Using the unnamed code with r2SCAN, candidates from 8 films that contain calcium are calculated one by one until one has a work function of 4.091 eV within 0.050 eV. Earlier calculations give the mean nearest-neighbour distance of each candidate:

| candidate | crystal structure | film | mean nearest-neighbour distance (Å) |
|---|---|---|---|
| CaLa2Lu3(11-20) | – | 11 Å, Ca at the surface | 3.39 |
| CaEu(11-20) | WC type | 11.7 Å | 3.83 |
| CaLi2(10-10) | P6_3/mmc | 10.6 Å | 3.22 |
| CaGaPt(010) | Pnma | 6.6 Å | 2.65 |
| CaMg2(10-10) | P6_3/mmc | 5.4 Å | 3.18 |
| CaAlGa(10-10) | – | 8 Å, Al at the surface | 2.83 |
| Sr2Ca2BiSbO(100) | I4mm | 7.1 Å | 2.74 |
| CaVO3(100) | Pnma | 8.0 Å | 1.93 |

The choice is guided by earlier results for films that contain calcium: where the mean nearest-neighbour distance is larger, the work function is mostly smaller. For CaGaPt(010), the first candidate, the work function is 3.288 eV. Too low. Turning to a smaller mean nearest-neighbour distance, the next candidate is CaVO3(100) (1.93 Å), which gives 4.076 eV. This crystal is the one sought, matching 4.091 eV. The search ends after two runs.